Among 14 crystals of space group R-3m, I look for one whose maximum zone-centre phonon frequency without LO shift is 221.2 cm⁻¹ within 20.0 cm⁻¹. Each candidate gets its own MACE-MPA-0 calculation in MACE 0.3.16. The table gives the bulk modulus of each candidate, taken from earlier calculations.

| candidate | bulk modulus (GPa) |
|---|---|
| MgPbS2 | 59.6 |
| LiAlO2 | 158.3 |
| Th2Zn17 | 91.4 |
| Hf5B4C | 190.6 |
| Hf2Nb3C5 | 307.7 |
| Sc3Zn2GaO8 | 162.2 |
| LuZrN2 | 213.4 |
| Sn7Se5S2 | 49.6 |
| AlNiCu2 | 131.1 |
| Al2Fe3Mo3 | 183.8 |
| Ti4VN5 | 240.1 |
| CaLi4HgSn2 | 27.7 |
| TaNbB2 | 288.4 |
| Y2ScInN4 | 167.2 |

Earlier results for crystals of space group R-3m show that those with a higher bulk modulus mostly have a higher maximum zone-centre phonon frequency without LO shift. I use this to choose the next candidate.

I start with TaNbB2, which gives 676.6 cm⁻¹.

Above the target. A crystal with a lower bulk modulus comes next, MgPbS2 with 59.6 GPa, giving 258.9 cm⁻¹.

From the last two results, a linear estimate puts the target at a bulk modulus of about 38.9 GPa. Among the remaining crystals, Sn7Se5S2 is closest with 49.6 GPa. It gives 205.2 cm⁻¹.

That matches the target of 221.2 cm⁻¹ within the tolerance, and I stop after three runs.